For FeNiPdPt (Pmmm), the goal is a Fermi velocity of 3.03 ×10⁵ m/s, with a tolerance of 0.01 ×10⁵ m/s. The setting to vary is the pressure, and each run is a PBE calculation in VASP 6.6.1. The available runs cover 0, 4, 8 and 16 GPa and nothing in between.

A first run at 0 GPa returns 2.97 ×10⁵ m/s.
The search began at one boundary of the settings, where the value proved too low. Moving to the only side left, it tries 4 GPa and finds 3.00 ×10⁵ m/s.
A linear estimate from the last two results points to about 8.0 GPa. We run the nearest available setting, 8 GPa, and get 3.03 ×10⁵ m/s.
This lies close enough to the target to end the search.